Calculations with GFN1-xTB in tblite were used to establish the strain along [010] under uniaxial stress at which Al3GaAs2P2 (Pm) attained a volume per atom of 21.46 Å³, with a tolerance of 0.02 Å³. The grid of settings comprised -4.5, -3, -1.5 and 0 % only.

The initial setting was 0 %, giving 21.77 Å³. The value obtained so far was too high. Since stretching a crystal usually gives it more volume, the next run used -1.5 %, which gave 21.63 Å³. According to a linear estimate based on the last two runs, the target lay at about -3.3 %. The next run was therefore made at -3 %, giving 21.47 Å³. This was within the tolerance, and the search ended.